Question: which of 9 crystals of four elements has a maximum zone-centre phonon frequency without LO shift of 583 cm⁻¹, within 20 cm⁻¹? The maximum zone-centre phonon frequency without LO shift is calculated one candidate at a time with PBEsol in GPAW. The table lists the volume per atom of each candidate, taken from earlier calculations.

| candidate | volume per atom (Å³) |
|---|---|
| Na2ZnSnO4 (C2/m) | 11.4 |
| Cs2InCuCl6 (P-3m1) | 27.5 |
| Al2In2SbP3 (Amm2) | 24.8 |
| LuCuIN (P3m1) | 19.5 |
| ScFeBi2O6 (R3) | 13.0 |
| Tl2SnPbI6 (P4/mmm) | 45.9 |
| TiAlMo2C2 (P6_3/mmc) | 11.9 |
| MnCdTeSe (R3m) | 28.8 |
| NaCSN (R3m) | 19.5 |

Among crystals of four elements, a larger volume per atom has mostly gone with a lower maximum zone-centre phonon frequency without LO shift in earlier results. The search uses this to pick candidates.

The search starts at Al2In2SbP3, which gives a maximum zone-centre phonon frequency without LO shift of 414 cm⁻¹. To bring the value up, LuCuIN is chosen for its smaller volume per atom (19.5 Å³). Result: 575 cm⁻¹. This crystal meets the target within the tolerance. The search stops here.